Target for SiGeN2O (Cc): volume per atom of 13.38 Å³, tolerance 0.06 Å³. The setting varied is biaxial strain in the (010) plane. Calculations use PBEsol in VASP 6.6.1. Runs are possible only at -3, -1.5, 0, +1.5 and +3 %.

The first calculation, at 0 %, returns 12.89 Å³. As stretching a crystal usually gives it more volume, a value that is too low calls for a step toward +3 %. That run gives 13.50 Å³. Target bracketed by 0 % and +3 %. At +1.5 %, in between, the result is 13.18 Å³. +1.5 % and +3 % are adjacent settings whose results enclose 13.38 Å³. Neither is within tolerance, so the search stops without a match. +3 % is nearer, at 13.50 Å³. By linear interpolation the target would be reached at about +2.4 %.